Searching crystals that contain nickel for a chosen volume per atom

We search among 14 crystals that contain nickel for one with a volume per atom of 14.1 Å³ within 0.3 Å³, computing one candidate after the other with PET-OMat-S in UPET 0.3.1. The table below lists the known mean atomic mass of each candidate.

```
candidate,mean atomic mass (u)
NiCu2 (fluorite),61.93
In3NiCu (P3m1),93.34
MnFeCo5Ni (P4/mmm),58.02
FeNi2B3 (C2/m),34.28
Ni3PtSi4 (P4mm),60.44
NiAgRu2 (P4/mmm),92.18
BaNi2As2 (C2/m),80.91
Ni2RuSi3 (P-4m2),50.45
InNi2Cu (Amm2),73.94
NiCu2Sn (F-43m),76.12
Fe3Co2Ni (P4/mmm),57.35
YNi2B2C (I4/mmm),39.99
FeNiSn2 (P6/mmm),87.99
CoNi2RuSi8 (P2/m),41.84
```

Earlier results for crystals that contain nickel show that those with a higher mean atomic mass mostly have a larger volume per atom. We use this to guide the choice. The first candidate is BaNi2As2, and its volume per atom comes out as 20.4 Å³. The value lies above the target, so the next candidate has a lower mean atomic mass: CoNi2RuSi8 at 41.84 u, giving 13.7 Å³. The result falls short of the target. Next comes Fe3Co2Ni, whose mean atomic mass is higher at 57.35 u, and it yields 11.5 Å³. Contrary to the rule, Fe3Co2Ni lands further from the target, so other factors besides the mean atomic mass matter. We continue. We need a higher mean atomic mass and take InNi2Cu, with 73.94 u. It returns 13.3 Å³. A straight line through the last two results places the target at a mean atomic mass of about 81.31 u. Among the remaining candidates, NiCu2Sn comes nearest, with 76.12 u, and gives 13.8 Å³. This meets the target 14.1 Å³, so this crystal is the one we look for. The search ends after five runs.